Which biaxial strain in the (001) plane brings the strain normal to the plane of HfTiSi2Ge2 (F222) to 0.7 %, within 0.1 %, was established by successive PET-OMAD-S calculations with UPET 0.3.1. Only the settings -2.4, -1.2, +1.2 and +2.4 % can be examined, as the runs are restricted to these values.

Starting at -2.4 %, the calculation gives 1.1 %.

Because a crystal that is stretched in a plane usually gets thinner across it, a result that is too high points to the side of the range where +1.2 % lies, and the run at that setting gave -0.5 %.

According to a linear estimate from the last two runs, the target lies near -1.5 %. At -1.2 %, the nearest setting available, the calculation yields 0.5 %.

No available setting meets the target of 0.7 % within the tolerance. It falls between the results of the adjacent settings -2.4 % and -1.2 %, of which -1.2 % comes closest with 0.5 %. Linear interpolation between them places the target at roughly -1.6 %.

The following table gathers all of the runs described above, arranged in the order in which they were made.

```
strain (%)  normal strain (%)
-2.4                      1.1
1.2                      -0.5
-1.2                      0.5
```